### Matching a desired mean nearest-neighbour distance within crystals that contain lead

Among 12 crystals that contain lead, we look for one with a mean nearest-neighbour distance of 3.593 Å within 0.060 Å. The mean nearest-neighbour distance is calculated for one candidate at a time with SevenNet-l3i5 in SevenNet.

Below, each candidate is listed with its known mean atomic mass.

<table>
<tr><th>candidate</th><th>structure</th><th>mean atomic mass (u)</th></tr>
<tr><td>Ca2PbO4</td><td>I4/mmm</td><td>50</td></tr>
<tr><td>TaRuPb2O6</td><td>P4/mmm</td><td>79</td></tr>
<tr><td>K2Pb3Bi</td><td>R-3m</td><td>151</td></tr>
<tr><td>ZnSn2PbO4</td><td>I4mm</td><td>72</td></tr>
<tr><td>PbSbAsO6</td><td>P312</td><td>56</td></tr>
<tr><td>KPbF3</td><td>cubic perovskite</td><td>61</td></tr>
<tr><td>SiGe2SnPb8</td><td>I4/mmm</td><td>162</td></tr>
<tr><td>La6SnPb</td><td>P4/mmm</td><td>145</td></tr>
<tr><td>Cs2HgPbF6</td><td>P4/mmm</td><td>79</td></tr>
<tr><td>Sn3PbSeS3</td><td>Immm</td><td>92</td></tr>
<tr><td>Zr3Cu4Pb2</td><td>P-62m</td><td>105</td></tr>
<tr><td>HfSnPb2O6</td><td>P4/mmm</td><td>81</td></tr>
</table>

Among crystals that contain lead, a higher mean atomic mass mostly goes with a larger mean nearest-neighbour distance. This is known from earlier results. We use it to choose the next candidate.

1. Candidate 1 is Ca2PbO4. Its mean nearest-neighbour distance is 2.131 Å.
2. Too low a result calls for a higher mean atomic mass. The candidate K2Pb3Bi, at 151 u, gives 3.553 Å.

The crystal therefore meets the target. No further candidates were examined.